# A target elastic constant C12 among crystals of space group R3m

Which of 11 crystals of space group R3m has an elastic constant C12 of 34.79 GPa, within 4.00 GPa? We calculate the elastic constant C12 for one candidate at a time with PET-OMat-S in UPET 0.3.1.

The following table summarises what earlier calculations tell us about the volume per atom of each candidate.

| candidate | volume per atom (Å³) |
|---|---|
| Ni3Ag3Sn2 | 16.102 |
| Ni2PdRu2Si10 | 14.679 |
| B4SbAsP2 | 13.907 |
| V2NiPdSi2 | 15.068 |
| AlIn4As2P3 | 26.459 |
| MgZn4S5 | 20.773 |
| Ta3NbCo8 | 12.632 |
| ZrWSiN | 14.467 |
| MgZn4Se5 | 24.276 |
| Al2Ga3P4N | 18.953 |
| Co2NiPd2 | 12.813 |

To choose the next candidate, we rely on a trend seen in earlier results for crystals of space group R3m: a larger volume per atom mostly comes with a lower elastic constant C12.

For the first candidate, MgZn4S5, the calculation gives 49.00 GPa. The value is too high. MgZn4Se5 has a larger volume per atom, namely 24.276 Å³, so it comes next, giving 36.31 GPa. The value agrees with the target within the tolerance, and the search is complete after two runs.